Tuning the surface energy of HfSe (WC type) by thickness of a film with (11-20) faces

I now ask what thickness of a film with (11-20) faces brings the surface energy of HfSe (WC type) to 1.44 J/m², allowing a tolerance of 0.02 J/m². To find out, I carried out a series of r2SCAN calculations in VASP. Calculations are available only at the following settings: 3.5, 5.2, 7 and 8.7 Å.

The run at 7 Å, with which I began, gives 1.54 J/m². The value is above the target, and a single run does not show which way to go. A second calculation at 8.7 Å gives 1.59 J/m². The direction was wrong. On the other side, at 3.5 Å, I find 1.24 J/m². The results at 3.5 Å and 7 Å fall on either side of the target. A run at 5.2 Å, between them, gives 1.43 J/m². This lies within the tolerance of the target, so I end the search here, after four runs.